The aim was to find the pressure at which the effective hole mass of GaIn3Se3S (P3m1) reached 0.202 mₑ, within 0.020 mₑ. This was determined by calculations with PBE+D3(BJ) in VASP. The calculations were restricted to 0, 2, 4 and 8 GPa, and no other settings were available.

At 0 GPa, the initial calculation yielded 0.146 mₑ. Because the opening run sat at an extreme of the range and its result fell short of the target, the search continued from the one side left open. Setting 4 GPa was tried next and yielded 0.242 mₑ. From a linear estimate based on the last two runs, the target was expected at about 2.3 GPa. The next run, at 2 GPa, gave 0.148 mₑ. Although the settings 2 GPa and 4 GPa were neighbours whose results enclosed the target of 0.202 mₑ, neither result fell within the tolerance. The nearest value, 0.242 mₑ, came from 4 GPa. A linear estimate between the two put the target at about 3.1 GPa.

The runs were made in the order shown in the table below.

| pressure (GPa) | hole mass (mₑ) |
|---|---|
| 0 | 0.146 |
| 4 | 0.242 |
| 2 | 0.148 |